# Selecting one of the crystals of space group Cm by its Young's modulus

We search 14 crystals of space group Cm for a Young's modulus of 90 GPa within 10 GPa. The Young's modulus of each candidate is calculated separately with PET-MAD-S 1.6 in UPET. For each candidate, the mean nearest-neighbour distance has been calculated before. These values are summarised in the table that follows.

```
candidate	mean nearest-neighbour distance (Å)
Si3Pb2	2.51
Al3Ga2InPN5	1.97
Zr4SiGe7	2.67
Zr2W3MoN6	2.19
Cd2HgSeS2	2.57
GeSn2Sb	2.81
ScAlIn2N4	2.01
Al6Sb3As2P	2.49
Si2Ge3C7	1.73
Al5In2AsP6	2.40
SiSnPb	2.69
Nb3W3C5	2.15
VW2Si3Ge3	2.59
Ga7AsP6	2.36
```

Among crystals of space group Cm, a larger mean nearest-neighbour distance mostly goes with a lower Young's modulus. This is known from earlier results. We use it to choose the next candidate.

1. The search starts with Cd2HgSeS2, which gives 39 GPa.
2. This result is too low, so the next candidate should have a smaller mean nearest-neighbour distance. It is Al5In2AsP6, with a mean nearest-neighbour distance of 2.40 Å, and gives 102 GPa.
3. A linear estimate from the last two results places the target near a mean nearest-neighbour distance of 2.43 Å. The closest remaining candidate is Al6Sb3As2P, at 2.49 Å, which gives 84 GPa.

This crystal meets the target within the tolerance. The search is complete.